Locating a required Debye temperature among crystals of 5 elements

The question is which of 12 crystals of 5 elements reaches a Debye temperature of 191 K to within 10 K. Candidates are calculated one after another with PET-OMat-S in UPET 0.3.1. The volume per atom of each candidate is known from earlier calculations and is listed below.

| candidate | structure | volume per atom (Å³) |
|---|---|---|
| Ag2HgGeTe3Se | Aem2 | 31.800 |
| Hf2Ta2NbCN4 | Cm | 11.382 |
| LiCdAgSiSe4 | I-4 | 25.462 |
| GaAgHg2Se2S2 | Fmm2 | 26.312 |
| ScAl2GaIn2N6 | Cm | 13.171 |
| Hf2TaNb2CN4 | Cm | 11.444 |
| Al2Ga2Sb2AsP | Pm | 26.089 |
| TiTa2Nb2WN6 | P-6 | 11.333 |
| ZnCd3PbTe4Se | C222 | 35.838 |
| Al2In3BSb3P3 | P31m | 26.055 |
| Al3GaIn2Sb2As4 | Cm | 27.558 |
| Zn2CdHgTe2Se2 | Pc | 29.888 |

Earlier results for crystals of 5 elements show that those with a larger volume per atom mostly have a lower Debye temperature. This guides the choice of candidates.

The search starts with Ag2HgGeTe3Se, which gives 153 K. Too low. Moving to a smaller volume per atom, the search takes Al3GaIn2Sb2As4, whose volume per atom is 27.558 Å³, and obtains 279 K. Joining the two latest results by a straight line places the target near a volume per atom of 30.521 Å³. Zn2CdHgTe2Se2, with 29.888 Å³, is the nearest remaining candidate and yields 187 K. This crystal is therefore the one sought, and no further candidates are examined.